This search determines the pressure that gives In (I4/mmm) a phonon-limited resistivity at 300 K of 6.8 μΩ cm within 0.1 μΩ cm. Each run is a PBEsol calculation in the unnamed plane-wave code. Only the following settings can be computed: 0, 0.5, 1 and 2 GPa.

The initial run is at 0 GPa. It gives 7.7 μΩ cm.

The first run used the setting at one end of the range. Its value was too high. Only settings on one side are left, so 1 GPa is next. It gives 6.8 μΩ cm.

With this result the target of 6.8 μΩ cm is met within the tolerance, after two runs in total.